Screening crystals of space group P2/m that contain platinum for a target transverse speed of sound

This search identifies, among 14 crystals of space group P2/m that contain platinum, a crystal whose transverse speed of sound equals 2.322 km/s within 0.060 km/s, calculating one candidate at a time (MACE-MPA-0, MACE). Earlier calculations give the mean nearest-neighbour distance of each candidate:

```
candidate,mean nearest-neighbour distance (Å)
NiAu2Pt,2.756
CoNi2Pt,2.582
Al8CoNi4Pt,2.434
AgAu2Pt,2.858
Ni2Pt3Ru5,2.587
Pd5PtSn8,2.752
NiPtRu2,2.676
AlAgPt2Mo12,2.536
CoNiPdPt,2.645
Fe5Co2NiPt2,2.540
PdPtS2,2.343
PdPt5Sn8,2.745
MnFe3NiPt3,2.605
Co3PtTe4,2.639
```

Earlier results show that crystals of space group P2/m that contain platinum with a larger mean nearest-neighbour distance mostly have a lower transverse speed of sound. The selection follows this trend.

The calculation begins with Pd5PtSn8 and yields 1.599 km/s. To raise the result, the next candidate has a smaller mean nearest-neighbour distance: MnFe3NiPt3 at 2.605 Å, yielding 2.507 km/s. A straight line through the last two results puts the target at a mean nearest-neighbour distance of about 2.635 Å. Of the remaining candidates, Co3PtTe4 (2.639 Å) comes nearest and gives 1.856 km/s. The search ends without a match. The results so far and the guiding rule place the wanted mean nearest-neighbour distance between 2.605 Å and 2.639 Å, but no untried candidate falls in this interval. The closest result is that of MnFe3NiPt3, at 2.507 km/s.